# Tuning the density of ZrTiN2 (P-6m2) by biaxial strain in the (0001) plane

Runs with PET-OMAD-S in UPET 0.3.1 are used to find the biaxial strain in the (0001) plane at which ZrTiN2 (P-6m2) reaches a density of 6.449 g/cm³. A deviation of up to 0.020 g/cm³ is accepted. Runs are possible only at -1.5, -0.75, 0, +0.75 and +1.5 %.

A run at 0 % comes first. It gives 6.595 g/cm³.
The value so far is too high. We know that stretching a crystal usually lowers its density. This points to +0.75 % as the next setting. It gives 6.515 g/cm³.
Drawing a straight line through the last two results gives about +1.37 %. The nearest setting we can use is +1.5 %. There the value is 6.436 g/cm³.
This result meets the target. The search stops after three runs.